# Searching among crystals that contain magnesium for a given effective hole mass

We look among 9 crystals that contain magnesium for one with an effective hole mass of 1.978 mₑ, within 0.070 mₑ. The candidates are calculated one after the other with r2SCAN, using VASP 6.6.1. Before these calculations, the structures were relaxed with LDA.

For each candidate, the minimum direct gap is already known from previous calculations. These values are collected below.

| candidate | structure | minimum direct gap (eV) |
|---|---|---|
| Mg3ZnSe4 | P4/mmm | 1.4 |
| Mg6ZnCdSe8 | Cmmm | 0.8 |
| MgZnSe2 | R3m | 2.4 |
| MgZnSn2O6 | R3 | 3.0 |
| MgGeO3 | R-3 | 5.1 |
| MgSiO3 | C2/m | 5.9 |
| Mg6ZnCdS8 | Cmmm | 1.5 |
| MgZnSi2O6 | R3 | 5.8 |
| MgZnGe2O6 | R3 | 4.0 |

Since earlier results for crystals that contain magnesium show the effective hole mass mostly to be larger when the minimum direct gap is larger, the candidates are chosen with this in mind.

1. The first candidate is MgZnSe2, whose effective hole mass comes out as 0.383 mₑ.
2. Since the value falls short of the target, the next candidate should have a larger minimum direct gap. This is MgSiO3, at 5.9 eV, which yields 2.453 mₑ.
3. From the last two results, a straight line suggests a minimum direct gap of about 5.1 eV. The remaining candidate closest to this is MgGeO3 (5.1 eV), giving 1.991 mₑ.

This crystal is therefore the one we were looking for, and no further candidates need checking.